Search among crystals that contain yttrium for a chosen minimum direct gap

This entry searches 12 crystals that contain yttrium for a minimum direct gap of 4.113 eV, within 0.100 eV. Each candidate is calculated in turn with LDA in Quantum ESPRESSO.

Below is the formation energy for every candidate. These values were calculated earlier.

| candidate | formation energy (eV/atom) |
|---|---|
| Y2AsN (P3m1) | -1.2204 |
| YScAl2N4 (Pmm2) | -1.7142 |
| YTaO4 (P2/c) | -3.6568 |
| YPtSb (half-Heusler) | -1.2555 |
| YInN2 (R-3m) | -1.0745 |
| Y3InN4 (Cmmm) | -1.5788 |
| Y2ScInN4 (R-3m) | -1.6071 |
| LaYTa2O8 (P2) | -3.6121 |
| YGaBiN3 (P3m1) | -0.5381 |
| Y2Sc2InN5 (C2/m) | -1.7283 |
| Y2AlGa2InN6 (P1) | -1.1848 |
| YAgS2O8 (Amm2) | -2.0684 |

Among crystals that contain yttrium, those with a higher formation energy mostly have a smaller minimum direct gap. The search uses this as a guide.

The search starts with Y2AsN. The result is 1.316 eV. Below the target. The search turns to LaYTa2O8, whose formation energy is -3.6121 eV/atom, a lower value. Its result is 4.140 eV. The search ends with this crystal, after two runs. Its result is within the tolerance.